Selection of a crystal by band gap from crystals that contain indium

This search runs through 14 crystals that contain indium one at a time, calculating the band gap with PBE0 in the unnamed plane-wave code, until one gives 2.628 eV within 0.100 eV. The crystal structures were relaxed beforehand with PBE. The following table gives the mean atomic mass of each candidate, known before the search.

| candidate | structure | mean atomic mass (u) |
|---|---|---|
| ZnIn2GeO6 | P-6m2 | 46.36 |
| InTlBrCl | P4mm | 108.64 |
| Sc3InN4 | R-3m | 38.21 |
| InAlN2 | R3m | 42.45 |
| ScAl2InO6 | P2_1/c | 30.97 |
| ScAlIn2N4 | Fmmm | 44.70 |
| GaInN2 | R-3m | 53.14 |
| ScAlIn2N4 | Pmmm | 44.70 |
| YAlInN3 | P3m1 | 45.45 |
| InCuO2 | R-3m | 52.59 |
| In2PN | P-4m2 | 68.66 |
| AlIn2BN4 | Cm | 40.43 |
| Sc2Al2InN5 | Cm | 32.87 |
| In2SbAs | P-4m2 | 106.58 |

Previous results on crystals that contain indium indicate that the band gap is mostly smaller when the mean atomic mass is higher. This trend directs the search. The calculation for GaInN2 comes first and yields 2.171 eV. Too low. A crystal with a lower mean atomic mass is chosen, ScAlIn2N4 (Pmmm) (44.70 u), and gives 2.583 eV. With this result inside the tolerance, the crystal is identified and the search is complete after two runs.